# Finding the strain along [0001] under uniaxial stress at which Zn3CdS4 (P3m1) has the desired volume per atom

The aim is to find the strain along [0001] under uniaxial stress at which the volume per atom of Zn3CdS4 (P3m1) comes to 21.91 Å³, within 0.01 Å³. Calculations with MACE-MPA-0 in MACE 0.3.16 are used for this. Only the settings 0, +0.8, +1.6 and +2.4 % are available for runs.

The search begins at 0 %, with a result of 21.65 Å³. It is known that stretching a crystal usually gives it more volume. With the current value too low, this points to +0.8 % as the next setting, which gives 21.74 Å³. Drawing a straight line through the last two results places the target at about +2.31 %. The run is made at +2.4 %, the nearest setting, and gives 21.91 Å³. This agrees with the target of 21.91 Å³ within the tolerance. The search stops.

For reference, the runs are collected in the following table in the order carried out.

| strain (%) | volume per atom (Å³) |
|---|---|
| 0 | 21.65 |
| 0.8 | 21.74 |
| 2.4 | 21.91 |